The task is to pick out, among 10 crystals that contain selenium, one with a minimum direct gap of 0.415 eV, within 0.040 eV. Each candidate is calculated in turn with PBE+D3(BJ) in GPAW 26.7.0. Previous calculations supply the starting point here, namely the volume per atom of each candidate:

```
candidate  structure  volume per atom (Å³)
RuSe2           Pa-3                 17.43
Cu2WSe2S2       Fmm2                 21.65
W4SeS7          P3m1                 17.68
W3MoSe4S4         Pm                 18.63
WSeS             R3m                 18.48
GaIn5Se5S       P3m1                 27.73
Pt2SnSe6        C2/m                 21.45
Ga4SeS3         P3m1                 22.46
ZrSn3Se8       P-3m1                 25.22
WSe3          P4/ncc                 27.77
```

The choice is guided by a trend seen in earlier results for crystals that contain selenium: those with a larger volume per atom mostly have a smaller minimum direct gap.

The calculation begins with W4SeS7 and returns 1.377 eV. Since the value is above the target, the search moves to a crystal with a larger volume per atom, namely ZrSn3Se8 (25.22 Å³), which gives 0.762 eV. The value lies above the target. A larger volume per atom is needed, and WSe3, with 27.77 Å³, gives 0.402 eV. That falls inside the tolerance, so this is the crystal the search set out to find.